This memo records a search for the share of Pb replaced by Cd at which Pb (fcc) reaches a mean nearest-neighbour distance of 3.4625 Å, give or take 0.0200 Å. All runs use r2SCAN in GPAW 26.7.0. My runs are limited to 0, 25, 50, 75 and 100 %.

The first run, at 50 %, gives 3.3211 Å. The value is below the target. With only one point I cannot tell which way to move, so I ran a second calculation at 0 %, which gives 3.5287 Å. A linear estimate from the last two points puts the target near 16 %. I ran the closest setting, 25 %, and got 3.4508 Å. That meets the target within tolerance. I ended the search after three runs.